### Which biaxial strain in the (001) plane brings the band gap of In2Ge2O7 (Fd-3m) to its target value

At what biaxial strain in the (001) plane does the band gap of In2Ge2O7 (Fd-3m) come to 2.30 eV, within 0.04 eV? To answer this, we ran calculations with HSE06@PBE in GPAW at a sequence of settings. All calculations start from structures that had previously been relaxed with r2SCAN. The set of settings we were able to run comprises 0, +1.2, +2.4 and +3.6 % and nothing else.

The first run, at 0 %, gave 3.03 eV.

After the first run, made at an extreme of the range, came out too high, the direction of the search was fixed, and the following run at +2.4 % produced 2.57 eV.

A linear estimate from the latest two points places the target at roughly +3.8 %, and the run at the nearest setting, +3.6 %, returned 2.30 eV.

That is close enough to the target of 2.30 eV, and no further runs were needed.